Our aim is to tune the biaxial strain in the (001) plane until the mean nearest-neighbour distance of La2CoCuSb4 (P-4m2) equals 2.922 Å within 0.002 Å, with every step computed using MACE-MPA-0 in MACE 0.3.16. Runs can be made at -1.5, -0.75, 0, +0.75 and +1.5 %, but not at values in between or beyond these.

The first run, at 0 %, gives 2.918 Å.

The result up to this point is too low. It is known that stretching a crystal usually moves its atoms apart, so the setting has to be shifted accordingly, and with +1.5 % the calculation gives 2.936 Å.

The target lies between the results at 0 % and +1.5 %, so the next run is at +0.75 %, between the two. It gives 2.928 Å.

No available setting reaches the target. The two neighbouring settings 0 % and +0.75 % bracket 2.922 Å, yet both results miss it by more than the tolerance. Of these, 0 % comes closest with 2.918 Å, and a linear interpolation places the target at about +0.30 %.